Searching among crystals that contain potassium for a wanted band gap

Using PBE0@PBE in GPAW 26.7.0, we calculate the band gap of one candidate at a time, looking among 10 crystals that contain potassium for one that gives 4.103 eV within 0.200 eV. The geometry of each crystal comes from an earlier relaxation with PBEsol, a separate method. Here is the mean atomic mass of each candidate, known before the search begins.

```
candidate                 mean atomic mass (u)
K2NbSbO6 (P4/mmm)                         38.9
K2ZnCl2F2 (I4/mmm)                        36.1
K2MgZnF6 (Fm-3m)                          28.2
CsKSI3Br3 (R3m)                           91.6
Cs3KF4 (Pm-3m)                            64.2
K4TeSe (P4/mmm)                           60.5
KMgBO3 (P6_3/mmc)                         20.4
KLiSe (P4/nmm)                            41.7
KHf2SbO6 (I-42m)                          61.4
KNbO3 (cubic perovskite)                  36.0
```

When we look at earlier results for crystals that contain potassium, a higher mean atomic mass tends to go with a smaller band gap. That gives us a sensible way to choose.

1. To begin, we take K2NbSbO6, which gives 2.922 eV.
2. We are below the target, so we go to KMgBO3, whose mean atomic mass of 20.4 u is lower. This gives 6.859 eV.
3. From a linear estimate through the last two points, the target lay near a mean atomic mass of 33.4 u. The nearest candidate left was KNbO3, with 36.0 u. Its result was 4.086 eV.

This lies within the tolerance, so the search ends with this crystal.